The band gap of MgZnCd2S4 (Pm) depends on the biaxial strain in the (001) plane. We seek the setting that gives 2.65 eV, within 0.01 eV, using calculations with HSE06@PBE in GPAW 26.7.0. All structures entered the calculations in the form obtained from an earlier relaxation with PBEsol. Only the settings -1.2, 0, +1.2 and +2.4 % may be used for runs. Intermediate values are not accessible.

At 0 %, the initial run gives 2.75 eV. Because the value is too high and its dependence on the setting is not yet known, a second run follows at -1.2 %. It gives 2.77 eV. The result moved away from the target. A run on the opposite side, at +1.2 %, yields 2.65 eV. With 2.65 eV at +1.2 %, the target is met. The search required three runs.